This memo reports a search among 13 crystals that contain silicon for one with an effective electron mass of 0.361 mₑ, to within 0.010 mₑ. Candidates are calculated one after another with PBEsol using Quantum ESPRESSO.

Earlier calculations give the band gap for every candidate, as listed below.

| candidate | band gap (eV) |
|---|---|
| SiGe4SnN8 (Pm) | 1.876 |
| SiO2 (Pnma) | 5.438 |
| NaGaSiGeO6 (C2) | 3.551 |
| HfSiGePbO8 (P2) | 1.569 |
| SnSiO4 (I4_1md) | 2.373 |
| Si3GeC4 (P3m1) | 1.877 |
| TaIrSi (half-Heusler) | 0.742 |
| ZrSiGe4N8 (R3m) | 1.836 |
| Mg2SiGeP4 (I-4) | 1.290 |
| NaGaSi2O6 (C2/c) | 4.401 |
| HfSi2GeO8 (Immm) | 2.462 |
| ZrSiN2F2 (Fdd2) | 3.025 |
| Si2C3 (I-4m2) | 1.004 |

For crystals that contain silicon, earlier results link a larger band gap to a larger effective electron mass in most cases. The choice of candidates follows that trend.

A first calculation for NaGaSi2O6 returns 0.415 mₑ. With the result too high, the search moves to NaGaSiGeO6, whose band gap is 3.551 eV, a smaller value. It yields 0.377 mₑ. The next choice follows a straight line through the last two results, which reaches the target at a band gap near 3.193 eV. Nearest remaining is ZrSiN2F2 (3.025 eV), with 0.811 mₑ. The result for ZrSiN2F2 moved away from the target, against the rule of thumb, so band gap is not all that counts. The search continues. Next, TaIrSi, picked for its smaller band gap of 0.742 eV because the last value was too high. It returns 0.244 mₑ. Drawing a straight line through the last two points places the target near a band gap of 1.213 eV. Mg2SiGeP4 (1.290 eV) is nearest among those left and gives 0.395 mₑ. Linear estimate from the last two results: a band gap of about 1.167 eV. The closest candidate left is Si2C3, at 1.004 eV, which yields 0.364 mₑ. Since this crystal fits, the search stops after six runs.